The task: find, among 10 crystals that contain antimony, a crystal whose density is 3.80 g/cm³ within 0.06 g/cm³. We run PBEsol in ABINIT 10.8.3, one candidate at a time. Listed below is the known mean atomic mass for each of the candidates.

| candidate | structure | mean atomic mass (u) |
|---|---|---|
| Ga2SbN | P3m1 | 68.8 |
| Ga4Sb2AsP | Cm | 78.5 |
| Al3InSb2As2 | P-4m2 | 73.6 |
| BSbAsP | R3m | 59.6 |
| AlGaSbAs | P3m1 | 73.3 |
| In6SbAs4P | P3m1 | 95.1 |
| In4SbAs3 | I-42m | 100.7 |
| YSb | rock salt | 105.3 |
| MoSb | NiAs type | 108.9 |
| Al3Sb2P | P3m1 | 59.2 |

For crystals that contain antimony, earlier results point to a pattern: when the mean atomic mass is higher, the density is mostly higher as well. We choose candidates with that in mind. We start with Ga4Sb2AsP: 5.27 g/cm³. That is too high, so the next pick has a lower mean atomic mass: Al3Sb2P, at 59.2 u. It gives 3.77 g/cm³. That matches the target 3.80 g/cm³ within the tolerance, so this is the crystal we wanted.